Task: find the biaxial strain in the (001) plane at which the in-plane stress of ZrTiSn2O6 (Amm2) reaches 2.81 GPa, within 0.30 GPa. Each trial is a SevenNet-0 calculation in SevenNet. The settings that can be run are -1.5, -0.75, +0.75 and +1.5 %, and nothing in between.

We start at -1.5 % and obtain -2.99 GPa. So far the result is too low, and it is known that more stretching needs more tensile stress. The search therefore continues with -0.75 % and obtains -1.47 GPa. Next, a linear estimate from the last two runs gives about +1.36 %, so the run is made at +1.5 %. It gives 2.92 GPa. This result lies within the tolerance, and the search ends here.